Using r2SCAN in VASP 6.6.1, we searched for the biaxial strain in the (0001) plane giving a density of 4.60 g/cm³ for Zn2SeS (P3m1), to within 0.01 g/cm³. The available runs covered 0, +0.75, +1.5 and +2.25 % and no other settings.

A first run at 0 % gave 4.75 g/cm³. Because stretching a crystal usually lowers its density, and the value so far was too high, we moved to +0.75 %. It gave 4.70 g/cm³. Following a straight line through the previous two runs to about +2.25 %, we ran at the nearest setting, +2.25 %, and obtained 4.60 g/cm³. That result lay close enough to the target of 4.60 g/cm³, so no further runs were made.